Search over biaxial strain in the (110) plane for the mean nearest-neighbour distance of V2CN (P4/mmm)

The question was at which biaxial strain in the (110) plane the mean nearest-neighbour distance of V2CN (P4/mmm) reached 2.053 Å, within 0.002 Å. It was answered with PBE calculations in VASP. Runs were available for -2.4, -1.6, -0.8 and 0 %, and only for these.

The run at -2.4 % came first and yielded 2.019 Å.

The result up to this point was too low, and stretching a crystal usually moves its atoms apart. The search accordingly moved to -1.6 %, where the value was 2.035 Å.

The straight line through the last two points crossed the target at about -0.70 %. At -0.8 %, the nearest setting, the result was 2.052 Å.

This was within the tolerance, and the search ended after three runs.